Search among crystals with the Heusler structure that contain nickel for a given elastic constant C12

This search looks for an elastic constant C12 of 156 GPa, within 3 GPa, among 10 crystals with the Heusler structure that contain nickel. Each candidate is calculated in turn, using PBEsol in GPAW 26.7.0.

The following table gives the known formation energy of the candidates. All values are from earlier calculations.

| candidate | formation energy (eV/atom) |
|---|---|
| Ni2AgGe | −0.0501 |
| LiGa2Ni | −0.4069 |
| ZnNi2Cu | −0.1251 |
| TiAlNi2 | −0.6394 |
| Al2NiRu | −0.6669 |
| ZnNi2Ge | −0.2875 |
| Co2NiGe | −0.1336 |
| AlGaNi2 | −0.5454 |
| AlNi2Ag | −0.2037 |
| MgNi2Sn | −0.3062 |

Earlier results for crystals with the Heusler structure that contain nickel show that those with a higher formation energy mostly have a higher elastic constant C12. This guides the choice.

First candidate: AlGaNi2. Result: 162 GPa. The result is above the target. Next is TiAlNi2, whose formation energy is lower, at −0.6394 eV/atom. It gives 156 GPa. This is the crystal the search looked for.